Which of 12 crystals that contain tin has a volume per atom of 18.767 Å³, within 0.400 Å³? Candidates are calculated one after another with GFN1-xTB, run in tblite.

Known in advance for all candidates is the mean atomic mass, given in the following table.

```
candidate,structure,mean atomic mass (u)
Si11Sn,C222,35.64
SiSn3,R3m,96.05
Si3Ge4Sn2C,P3m1,62.42
SiGe5Sn2,R3m,78.58
Si2Sn,I4_1/amd,58.29
Ge11Sn5,Pm,87.03
Si5Sn,P-6m2,43.19
Si7Ge2SnC2,Cm,40.38
Si3GeSn2,Cm,65.72
SiGeSn3,R3m,91.37
Ge3Sn,Imm2,84.15
Ti2MoSnS8,C2/m,47.24
```

Previous results for crystals that contain tin indicate that a higher mean atomic mass mostly comes with a larger volume per atom. Candidates were chosen with this in mind.

First candidate: Ge11Sn5. Result: 26.818 Å³.

To bring the result down, Ti2MoSnS8 is calculated next, with a lower mean atomic mass of 47.24 u. It gives 18.845 Å³.

This crystal is the one sought, and the search ends.